### Matching a target minimum optical phonon frequency within a set of crystals of space group I-42d

The question addressed is which of 9 crystals of space group I-42d reaches a minimum optical phonon frequency of 97.4 cm⁻¹, within 4.0 cm⁻¹. The minimum optical phonon frequency is obtained candidate by candidate from LDA calculations in VASP. Known values of the mean atomic mass are listed for each candidate in the table below.

```json
[
  {"candidate": "CuPN2", "mean atomic mass (u)": 30.6},
  {"candidate": "SnS2", "mean atomic mass (u)": 60.9},
  {"candidate": "AlAgTe2", "mean atomic mass (u)": 97.5},
  {"candidate": "BeGeN2", "mean atomic mass (u)": 27.4},
  {"candidate": "GeS2", "mean atomic mass (u)": 45.6},
  {"candidate": "MgSiAs2", "mean atomic mass (u)": 50.6},
  {"candidate": "AgGaS2", "mean atomic mass (u)": 60.4},
  {"candidate": "SiS2", "mean atomic mass (u)": 30.7},
  {"candidate": "AgPN2", "mean atomic mass (u)": 41.7}
]
```

For crystals of space group I-42d, earlier results indicate that the minimum optical phonon frequency is mostly lower where the mean atomic mass is higher. This trend is used to choose the next candidate. GeS2 is calculated first. Its minimum optical phonon frequency is 92.3 cm⁻¹. As the result falls short of the target, the next candidate should have a lower mean atomic mass. AgPN2, at 41.7 u, is chosen and yields 98.8 cm⁻¹. The search among the crystals is therefore complete, with this crystal meeting the target of 97.4 cm⁻¹.